The aim is to find the pressure at which BeSe (zinc blende) has a minimum direct gap of 5.267 eV, to within 0.050 eV. I use PBE in GPAW. The geometries come from an earlier relaxation with PBEsol. The settings I can compute are limited to 0, 3, 6 and 12 GPa.

I start at 0 GPa and obtain 4.326 eV. My first run used the setting at one end of the range, and its result came out too low. That leaves only settings on one side, so I ran 6 GPa next, which gives 4.853 eV. From a straight line through the last two points, the target lies at roughly 10.7 GPa. I use 12 GPa and get 5.269 eV. This meets the target within the tolerance, which ends the search after three runs.